The search covers 10 crystals of space group P2_1/m, with the goal of a maximum zone-centre phonon frequency without LO shift of 866 cm⁻¹ to within 40 cm⁻¹. Candidates are calculated one by one with PBEsol as implemented in VASP 6.6.1. The following table gives the known mean atomic mass of every candidate.

```
candidate	mean atomic mass (u)
CsClO3	43.27
NbV	71.92
HfTiO4	48.39
Hf2SiSn	125.94
Si2SnN4	32.99
Si2CN4	17.74
CoNiSiGe	54.59
K2HBrO	35.02
Ge2SnN4	45.71
HfNb	135.70
```

The choice is guided by earlier results for crystals of space group P2_1/m, in which a higher mean atomic mass was mostly accompanied by a lower maximum zone-centre phonon frequency without LO shift.

The search begins with NbV, and the calculation gives 242 cm⁻¹. This is too low, so the next candidate should have a lower mean atomic mass: Ge2SnN4, with 45.71 u. It gives 880 cm⁻¹. That result is within the tolerance, so this is the crystal that was sought.